Using r2SCAN in VASP, we calculate the formation energy of 10 crystals that contain indium one after the other until one of them comes within 0.0500 eV/atom of −2.9077 eV/atom. The candidates and their mean nearest-neighbour distance, as known from earlier calculations, are these:

```
candidate     structure  mean nearest-neighbour distance (Å)
GaInCu2O4          Imm2                                 1.90
In2Ag9Sn          P-3m1                                 2.95
In5Bi2AsP2           Cm                                 2.65
In7As2P5             C2                                 2.57
GaIn3Sb2As2        Pmm2                                 2.65
Al4In2As5P           Pm                                 2.46
NaIn3        Cu3Au type                                 3.28
InNO4            P3_121                                 1.51
Al3InO6            C2/m                                 1.83
Al2In5Sb2P5         R3m                                 2.51
```

Earlier results suggest a useful rule for crystals that contain indium: those with a larger mean nearest-neighbour distance mostly have a higher formation energy. The search followed this rule.

First we calculate Al4In2As5P and obtain −0.5462 eV/atom.

To bring the value down, we take Al3InO6, which has a smaller mean nearest-neighbour distance (1.83 Å). This gives −2.8766 eV/atom.

This is within the tolerance of the target value, so this crystal is the one we wanted and no further candidates need to be checked.